AlH3 (R-3c): the pressure that gives a chosen linear thermal expansion coefficient at 300 K

The linear thermal expansion coefficient at 300 K of AlH3 (R-3c) is to be brought to 5.00 ×10⁻⁶/K, within 0.20 ×10⁻⁶/K, by choosing the pressure. The calculations use VASP with PBEsol. Calculations can be done at 0, 1.5, 3, 4.5 and 6 GPa and at no other setting.

At 0 GPa, the first run gives 8.56 ×10⁻⁶/K. A value that is too high at the outermost setting leaves a single direction open. The search therefore continues with 1.5 GPa and obtains 7.12 ×10⁻⁶/K. The direction was right, but the step was too short. A run further on, at 3 GPa, gives 6.22 ×10⁻⁶/K. The last two runs, joined by a straight line, point to about 5.0 GPa. At 4.5 GPa, the nearest setting available, the result is 5.43 ×10⁻⁶/K. By a linear estimate from the last two runs, the target lies at about 5.3 GPa. The next run is at 6 GPa, the nearest available setting, and gives 4.88 ×10⁻⁶/K. This agrees with 5.00 ×10⁻⁶/K to within the tolerance, and the search is complete.